I looked for the biaxial strain in its plane at which the band gap of BiSbTe2Se (single layer) reaches 0.54 eV, within 0.02 eV, by calculating it with WC in FLEUR. Prior to these calculations, the crystal structures were relaxed with PBEsol. Only 0, +1, +2 and +4 % can be used as settings.

The first run, at 0 %, gives 0.69 eV. First run: an extreme setting, and the value is too high. There is nothing further out in that direction, so the search moves the other way. +2 % gives 0.53 eV. This falls within the tolerance, which ends the search after two runs. An interpolation between the runs places exactly 0.54 eV at about +1.87 %.